Calculations with GLLB-SC in GPAW 26.7.0 were run one candidate at a time to find which of 12 crystals that contain phosphorus gives a band gap of 0.9 eV within 0.1 eV. The crystal structures had been relaxed with PBE beforehand.

For all candidates, the mean atomic mass was available beforehand, as listed below.

```
candidate   structure  mean atomic mass (u)
GaIn3P4         P-43m                    67
AlInP2            R3m                    51
GaPSe4            I-4                    69
Ga3InAsP3        Amm2                    61
GaPO4             I-4                    27
Al2InP3          P3m1                    44
Al2GaPN2         P2_1                    30
AlGaIn2P4          Pc                    56
Mg2PCl           P3m1                    29
GaBSbP     I2_12_12_1                    58
GaInAsP        Pmn2_1                    73
B4SbP3          P-43m                    32
```

Previous results for crystals that contain phosphorus had shown that a higher mean atomic mass was mostly accompanied by a smaller band gap, and the next pick was based on this. Run one was done for GaIn3P4 and gave 1.4 eV. The value was above the target. GaPSe4 followed, with a higher mean atomic mass of 69 u, and yielded 2.7 eV. GaPSe4 did not follow the rule of thumb: its result moved away from the target. The mean atomic mass alone was therefore not decisive, and further candidates were calculated. With the result too high, the search moved to a higher mean atomic mass: GaInAsP (73 u), which gave 0.8 eV. The requirement was met, and no further crystals were examined.